**Finding the pressure that gives GeSe4C (C2/m) the wanted volume per atom**

Using PBEsol in the unnamed code, we look for the pressure at which GeSe4C (C2/m) has a volume per atom of 23.8 Å³, give or take 0.3 Å³. We can only run the calculation at 0, 1.5, 3 and 6 GPa.

At 0 GPa, the first run gives 26.4 Å³.

So far the result is too high. We know that pressure lowers the volume per atom, and that points the search toward 3 GPa. The run with 3 GPa gave 22.1 Å³.

Drawing a straight line through the last two results puts the target at about 1.8 GPa. We run at 1.5 GPa, the closest setting available, and get 23.7 Å³.

That is inside the tolerance for a target of 23.8 Å³, so we stop after three runs.